Which of these 8 crystals that contain indium has a volume per atom of 32.0 Å³, within 0.7 Å³? I answered this with PET-OMat-S calculations in UPET, one candidate after another.

The candidates and their mean atomic masses, which are already known:

| candidate | mean atomic mass (u) |
|---|---|
| InCuSn2 (P-6m2) | 103.9 |
| AlIn4N5 (C2/m) | 55.6 |
| In4SbAsP2 (Amm2) | 89.7 |
| AlIn3P4 (P-43m) | 61.9 |
| InNi4 (P-6m2) | 69.9 |
| Sr2SmIn (Heusler) | 110.1 |
| LaInSb (I4_1md) | 125.2 |
| In2NiO4 (spinel) | 50.3 |

Among crystals that contain indium, a higher mean atomic mass has mostly gone with a larger volume per atom in earlier results, so I let that guide which candidate to try.

My first calculation is for InCuSn2. The result is 24.3 Å³. The result is too low. Next is LaInSb, whose mean atomic mass is higher at 125.2 u, and it gives 31.6 Å³. I stop at LaInSb, which gives 31.6 Å³, close enough to 32.0 Å³. I needed two runs.